Search among crystals of space group P6_3/mmc for a crystal with a specified band gap

We searched 11 crystals of space group P6_3/mmc for a crystal whose band gap equals 1.95 eV to within 0.10 eV, calculating one candidate at a time with PBE0@PBE in GPAW 26.7.0. The geometries used here were taken from earlier relaxations with PBEsol. The search was guided by the known mean atomic mass of each candidate, given in the table below.

```
candidate,mean atomic mass (u)
KNbO2,41
InTlS2,96
RbMgF3,33
KO,28
CsO,74
Ba3ReH7,55
LiO,11
MgMoN2,37
NaNbSe2,68
RbO,51
Al5C3N,21
```

Earlier results for crystals of space group P6_3/mmc had shown a tendency for those with a higher mean atomic mass to have a smaller band gap, and the search made use of this. The initial candidate, KNbO2, gave a band gap of 2.61 eV. The result was too high, so a crystal with a higher mean atomic mass was chosen next: Ba3ReH7, with a mean atomic mass of 55 u. It gave 1.96 eV. The calculation for Ba3ReH7 gave 1.96 eV, which met the target of 1.95 eV.